### Finding a target change in volume per atom among indium-doped crystals that contain nitrogen

Among 14 indium-doped crystals that contain nitrogen, which one has a change in volume per atom of 3.791 %, within 0.100 %? I find out with PET-MAD-S 1.6 calculations in UPET, one crystal at a time.

From earlier calculations I already know the distance to the site's neighbours of every candidate:

| candidate | crystal structure | defect | mean distance to neighbours (Å) |
|---|---|---|---|
| YSc5N6 | P2/m | In-doped, cell of 24 atoms | 2.3035 |
| TiN | rock salt | In-doped, cell of 32 atoms | 2.2045 |
| Nb2MoCN2 | P-6m2 | In-doped, cell of 24 atoms | 2.2883 |
| AlGaAsN | R3m | In-doped, cell of 28 atoms | 2.3620 |
| AlGa3PN3 | P3m1 | In-doped, cell of 32 atoms | 2.1530 |
| Al3GaP2N2 | P3m1 | In-doped, cell of 32 atoms | 2.2047 |
| Si3Ge3N8 | Pm | In-doped, cell of 28 atoms | 2.0179 |
| Li4ZnH3N3 | Imm2 | In-doped, cell of 44 atoms | 2.1688 |
| Sc3AlN4 | I4/mmm | In-doped, cell of 32 atoms | 2.3030 |
| AlN | rock salt | In-doped, cell of 32 atoms | 2.1600 |
| Sc5AlN6 | C2/m | In-doped, cell of 24 atoms | 2.2655 |
| BN | wurtzite | In-doped, cell of 72 atoms | 1.9301 |
| TiMoN2 | P6_3/mmc | In-doped, cell of 32 atoms | 2.2690 |
| Sc2AgGeN4 | P-6m2 | In-doped, cell of 32 atoms | 2.2314 |

Earlier results for indium-doped crystals that contain nitrogen show that those with a larger distance to the site's neighbours mostly have a smaller change in volume per atom. I use this to choose the next candidate. I begin the search with In-doped AlGa3PN3 and obtain 2.133 %. The result is below the target. I therefore choose In-doped BN, with a smaller distance to the site's neighbours of 1.9301 Å, and get 3.856 %. That fits 3.791 % within the tolerance, and the search ends after two runs.